The search seeks, among 12 crystals that contain magnesium, one with a minimum direct gap of 1.6 eV to within 0.1 eV, calculating each candidate in turn with PW91 in SIESTA. Structural relaxation preceded the calculations and was done with PBEsol. Known values of mean atomic mass for the candidates are as follows.

| candidate | mean atomic mass (u) |
|---|---|
| Lu2MgS4 (spinel) | 71.78 |
| Mg3ZnO4 (Pm-3m) | 25.29 |
| MgZnO2 (Pmn2_1) | 30.42 |
| MgZnO2 (C2/m) | 30.42 |
| Mg4CdS5 (I-4m2) | 36.99 |
| Mg2ZrTiO6 (P4/mmm) | 28.37 |
| Mg3ZnO4 (Cmmm) | 25.29 |
| MgGeN2 (Pna2_1) | 31.24 |
| Mg3AsN (Pnma) | 32.37 |
| Mg4ZnO5 (I4/mmm) | 24.26 |
| Mg2ZrTiO6 (Pmm2) | 28.37 |
| Mg2Zn3Se2S3 (R3m) | 49.89 |

For crystals that contain magnesium, earlier results indicate that the minimum direct gap mostly falls as the mean atomic mass rises: a higher mean atomic mass usually means a smaller minimum direct gap. This informs the selection.

The first calculation, of Mg2ZrTiO6 (Pmm2), yields 3.1 eV. Too high, so the search turns to a higher mean atomic mass, choosing Mg2Zn3Se2S3 (49.89 u), which gives 2.1 eV. To lower the result, Lu2MgS4, with a higher mean atomic mass of 71.78 u, is calculated next: 1.7 eV. This meets the target of 1.6 eV within the tolerance, so the crystal is the one looked for.